The task is to find, among 10 crystals of three elements, one whose band gap is 1.017 eV to within 0.100 eV. Each candidate is calculated in turn with LAK in VASP 6.6.1. Keep in mind that the structures were not relaxed with the same method: the relaxation was done with PBE.

The mean atomic mass of all candidates is known beforehand and is given in the table.

```
candidate  structure  mean atomic mass (u)
ZnSiO3          C2/m                  28.3
LuSc2N3         Immm                  51.2
CaCdSn2       P4/mmm                  97.5
TiIrSi2       Pmn2_1                  74.1
Fe2CoNi         P3m1                  57.3
Y2Zr3Al3        Amm2                  66.6
ScAlO3           R3c                  24.0
FeSbAs        Pmn2_1                  84.2
In7As3P4         R3m                  82.3
MgZnO2         P-4m2                  30.4
```

The search is guided by a trend seen in earlier results for crystals of three elements, where a higher mean atomic mass mostly goes with a smaller band gap. The first candidate is Y2Zr3Al3, and its band gap comes out as 0.000 eV. We fell short, so next comes Fe2CoNi, whose mean atomic mass of 57.3 u is lower. Its result is 0.000 eV. Too low. We therefore choose LuSc2N3, with a lower mean atomic mass of 51.2 u, and obtain 0.483 eV. That is too low, so we turn to a crystal with a lower mean atomic mass: MgZnO2, with 30.4 u. It gives 2.603 eV. After four runs, the search ends without a match. The results so far, together with the rule that guided the search, place the wanted crystal at a mean atomic mass between 30.4 u and 51.2 u, but none of the untried candidates falls in that range. The closest result was that of LuSc2N3, at 0.483 eV.